# Finding a target mean nearest-neighbour distance among crystals that contain lanthanum

We search among 10 crystals that contain lanthanum for one with a mean nearest-neighbour distance of 3.49 Å within 0.04 Å, computing one candidate after the other with PET-OMat-S in UPET 0.3.1. Each candidate comes with a known mean atomic mass, listed below.

\begin{tabular}{lr}
\hline
candidate & mean atomic mass (u) \\
\hline
La2NiSi6 (Amm2) & 56.1 \\
RbLaSn2S6 (P4/mmm) & 65.4 \\
LiLaCdSb2 (Pmmm) & 100.4 \\
Cs3KLi2La2Cl12 (P-4m2) & 57.7 \\
LaMg2Pd9 (R-3m) & 95.4 \\
La2MgAu2Sn (P3m1) & 135.8 \\
LaZnCu (Imm2) & 89.3 \\
LaTl3 (Cu3Au type) & 188.0 \\
LaScAl2O6 (P4/mmm) & 33.4 \\
La2Si2O7 (P2\_1/m) & 40.5 \\
\hline
\end{tabular}

We let earlier results guide the choice: for crystals that contain lanthanum, the mean nearest-neighbour distance is mostly larger where the mean atomic mass is higher. First we compute Cs3KLi2La2Cl12 and find a mean nearest-neighbour distance of 2.87 Å. The result falls short of the target. Next comes LiLaCdSb2, whose mean atomic mass is higher at 100.4 u, and it yields 3.05 Å. Since the value is too low, we choose La2MgAu2Sn, with a higher mean atomic mass of 135.8 u, and obtain 2.94 Å. With La2MgAu2Sn, the value moves the wrong way, which shows that the mean atomic mass is not the only factor. We keep searching. We need a higher mean atomic mass and take LaTl3, with 188.0 u. It returns 3.47 Å. LaTl3 yields 3.47 Å and meets the target. The search takes four runs.